# A search among crystals that contain oxygen for a prescribed band gap

From a pool of 11 crystals that contain oxygen, one candidate at a time is calculated with LDA in GPAW, with the goal of finding a band gap of 3.91 eV to within 0.10 eV. All structures had been optimised with PBE before the present calculations. The mean atomic mass, already known for every candidate, is listed below.

| candidate | structure | mean atomic mass (u) |
|---|---|---|
| Si2GeCO8 | P3 | 22.40 |
| ScGaIn2O6 | R3 | 44.03 |
| NaH2ClO | Cmcm | 15.29 |
| ZnSnO3 | R3c | 46.42 |
| K2Si2Pb2O7 | P-3 | 50.83 |
| Y2Zr2O7 | Fd-3m | 42.93 |
| ScInCu2O4 | P-3m1 | 43.86 |
| MgZnSiGeO6 | R3 | 28.64 |
| LuAl2BiO6 | R3 | 53.39 |
| HfSnPb2O6 | Fm-3m | 80.76 |
| SiCO4 | I-4 | 17.35 |

In the case of crystals that contain oxygen, earlier work shows that a higher mean atomic mass is largely associated with a smaller band gap, and the search is steered accordingly.

The initial calculation, for MgZnSiGeO6, returns a band gap of 3.29 eV.

Since the result lies below the target, the next candidate should have a lower mean atomic mass. The choice is Si2GeCO8 (22.40 u), giving 3.93 eV.

Agreement with 3.91 eV is achieved within the tolerance, identifying this crystal as the one sought.